## Searching crystals that contain aluminium for a chosen mean nearest-neighbour distance

Here we look for a crystal with a mean nearest-neighbour distance of 2.109 Å, within 0.030 Å, among 10 crystals that contain aluminium. One candidate at a time is calculated with PBE+D3(BJ) using VASP.

To guide the choice, the table below gives the known mean atomic mass for every candidate.

| candidate | structure | mean atomic mass (u) |
|---|---|---|
| Al2BiPO8 | P222 | 35.2 |
| AlB7As8 | Pmm2 | 43.9 |
| AlAu2 | I4/mmm | 140.3 |
| Al3BN4 | Cmc2_1 | 18.5 |
| AlP3N4 | P-6m2 | 22.0 |
| Al2SbAsO8 | P222 | 31.6 |
| AlGaO3 | R3m | 28.9 |
| AlIn2As3 | P3m1 | 80.2 |
| AlPO4 | I-42m | 20.3 |
| Al2GaInSe6 | P-3m1 | 71.2 |

For crystals that contain aluminium, earlier results show a common pattern: when the mean atomic mass is higher, the mean nearest-neighbour distance is mostly larger as well. Let's use that to pick candidates.

To start, we calculate Al2SbAsO8 and obtain 1.802 Å. This is too low, so a crystal with a higher mean atomic mass is taken next: Al2GaInSe6, with 71.2 u. It gives 2.526 Å. From the last two results, a linear estimate points to a mean atomic mass of roughly 48.4 u. We try AlB7As8, whose mean atomic mass of 43.9 u is nearest, and obtain 1.971 Å. After three runs, it is time to take stock. The rule behind the search, together with the results we have, places the wanted mean atomic mass between 43.9 u and 71.2 u. No candidate that is still untried lies in that range. Of everything computed, AlB7As8 came nearest, at 1.971 Å.